Search over pressure for the target lattice parameter a of Cu (fcc)

The question is which pressure gives Cu (fcc) a lattice parameter a of 3.5080 Å, within 0.0020 Å. It was answered by calculations with LDA in Quantum ESPRESSO 7.5. Bear in mind that we can only look at 0, 1.5, 3 and 6 GPa, since those are the settings for which runs can be done here.

A first calculation at 0 GPa yields 3.5156 Å. The value so far is too high. Since pressure usually shortens the lattice parameters, the next setting to try is 1.5 GPa, which gives 3.5071 Å. That meets the target within the tolerance, which ends the search after two runs.